# Biaxial strain in the (11-20) plane needed for a given mean nearest-neighbour distance in RhRu (R-3m)

The question here is at which biaxial strain in the (11-20) plane the mean nearest-neighbour distance of RhRu (R-3m) reaches 2.652 Å, within 0.002 Å. It is answered with r2SCAN calculations in VASP 6.6.1. For this question the available runs cover -2.25, -1.5, -0.75 and 0 % only.

The opening run is made at 0 % and comes out at 2.675 Å. Given that stretching a crystal usually moves its atoms apart, a result that is too high calls for a move toward −1.5 %. The run there gives 2.651 Å. The value is close enough to the target of 2.652 Å, which ends the search after two runs. By interpolation, a setting of about −1.437 % would give exactly 2.652 Å.